Search for a given shear modulus in crystals of space group Pmmm

One candidate at a time, PET-MAD-S 1.6 runs in UPET look for a crystal among 9 crystals of space group Pmmm with a shear modulus of 78.7 GPa, within 2.0 GPa. From earlier calculations, the candidates have the following volumes per atom:

| candidate | volume per atom (Å³) |
|---|---|
| Sc3GaN4 | 10.883 |
| CsSnI2Br | 43.809 |
| HfVSi2 | 15.137 |
| Ti2NbRu4Mo | 14.948 |
| ZrTiV2Si4 | 14.437 |
| ZnAl6Pd | 15.200 |
| VMoSi2 | 13.376 |
| Ti2AlGa | 15.758 |
| CaZn2BiP | 23.361 |

Earlier results for crystals of space group Pmmm show that a larger volume per atom mostly goes with a lower shear modulus, which guides the choice.

1. ZrTiV2Si4 comes first. Its shear modulus is 34.5 GPa.
2. To go up, the next choice is Sc3GaN4, whose volume per atom of 10.883 Å³ is smaller. It gives 145.2 GPa.
3. A straight line through the last two results puts the target at a volume per atom of about 13.018 Å³. Of those left, VMoSi2 comes nearest (13.376 Å³) and gives 78.3 GPa.

This crystal fits the target, so the search stops here.